We want to find the biaxial strain in the (010) plane at which Si2GeO6 (C2) has a band gap of 4.21 eV, give or take 0.01 eV. To do so, we run calculations with PBE in GPAW. Only the following settings can be computed: 0, +1.2, +2.4 and +3.6 %.

Starting at +1.2 %, the calculation returns 4.36 eV. That is too high, and a single run does not show which way to move, so a second run is made at +3.6 %. It gives 4.20 eV. The target of 4.21 eV has now been reached closely enough, and the search finishes after two runs. The runs also allow an interpolated estimate: exactly 4.21 eV at about +3.45 %.